### Picking a crystal by its change in volume per atom from point defects in crystals that contain antimony

To find which of 12 point defects in crystals that contain antimony has a change in volume per atom of -0.425 %, within 0.100 %, we run PBEsol calculations in the unnamed code on one candidate at a time.

We start from the distance to the site's neighbours values of the candidates, which come from earlier calculations:

| candidate | crystal structure | defect | mean distance to neighbours (Å) |
|---|---|---|---|
| Ge2BiSb3Te8 | P1 | Pb-doped, cell of 28 atoms | 3.1713 |
| Al3In2Sb5 | R3m | 7.14% Si | 2.6167 |
| La3SbO3 | C2/m | 25% Ge | 3.7517 |
| Pa3Sb4 | I-43d | La-doped, cell of 28 atoms | 3.2014 |
| In2Ni6BiSb | Pmm2 | 8.33% Mn | 2.6179 |
| Ga6Sb5As | Cm | Al-doped, cell of 36 atoms | 2.6621 |
| GaSb | zinc blende | 3.7% Ag | 2.6486 |
| ZnSiSb2 | R3m | Al-doped, cell of 52 atoms | 2.7047 |
| MnRhSb | half-Heusler | Si-doped, cell of 24 atoms | 2.4451 |
| Al3In4Sb7 | Cm | Sn-doped, cell of 42 atoms | 2.7525 |
| Ga3SbAs2 | P3m1 | S-doped, cell of 24 atoms | 2.4846 |
| CuSbS2 | Pnma | Ag-doped, cell of 32 atoms | 2.5121 |

Among point defects in crystals that contain antimony, a larger distance to the site's neighbours mostly goes with a larger change in volume per atom, according to earlier results. This helps us choose. Candidate one is Sn-doped Al3In4Sb7, and its change in volume per atom is -0.027 %. To come down, we choose Al3In2Sb5 with 7.14% Si, whose distance to the site's neighbours is smaller, at 2.6167 Å. Its result is -0.332 %. This crystal meets the target within the tolerance, and the search ends after two runs.